Using r2SCAN in the unnamed plane-wave code, we search for the volume per atom at which the pressure of OsBi (rock salt) lies within 0.7 GPa of -8.1 GPa. The setting cannot be varied freely here, because results can be obtained at 20.43, 21.282, 22.132 and 22.771 Å³ and at no other values.

The first run, at 21.282 Å³, gives 0.0 GPa. So far the value is too high. Since a smaller volume means a higher pressure, the next setting should lie on the side that corrects this, and we therefore try 22.771 Å³, which gives -7.9 GPa. That is close enough to -8.1 GPa to meet the tolerance, and the search is therefore finished.